Using SIESTA and PBEsol, a series of runs was performed on Al2CoRu (Heusler) to locate the pressure at which its density equals 7.62 g/cm³ within 0.03 g/cm³. The setting may take the values 0, 5, 10, 15 and 20 GPa and no others.

A first calculation at 0 GPa gives a value of 7.17 g/cm³.

So far the value is too low. It is known that pressure raises the density. The search therefore continues with 10 GPa, and the result is 7.50 g/cm³.

A straight line through the last two runs reaches the target at about 13.6 GPa. The nearest available setting, 15 GPa, gives 7.64 g/cm³.

This result is close enough to the target, within the stated tolerance, and the search ends at this point.